This entry seeks the strain along [0001] under uniaxial stress at which Ga2In2SbAs3 (R3m) has a uniaxial stress of 1.37 GPa. A deviation of 0.10 GPa is accepted. The runs use WC in SIESTA. Each run must use one of the settings -1.5, -0.75, +0.75 and +1.5 %.

A first calculation at +0.75 % yields 0.71 GPa. It is known that more stretching needs more tensile stress. The value reached so far is too low. The next run therefore uses +1.5 %. Its result is 1.43 GPa. The result matches the target of 1.37 GPa within the tolerance. The search stops after two runs. Interpolation between the runs puts exactly 1.37 GPa at about +1.438 %.